### Finding the biaxial strain in the (001) plane that gives SiGe (zinc blende) a chosen mean nearest-neighbour distance

At which biaxial strain in the (001) plane does the mean nearest-neighbour distance of SiGe (zinc blende) reach 2.392 Å, within 0.001 Å? Calculations with r2SCAN in VASP answer this. Only the settings -2.25, -1.5, -0.75 and 0 % are available for runs.

The result of the first run, at 0 %, is 2.401 Å. Here the value is too high, and stretching a crystal usually moves its atoms apart. This points to -0.75 % as the next setting, which yields 2.393 Å. Since this falls within the tolerance, the search is complete after two runs.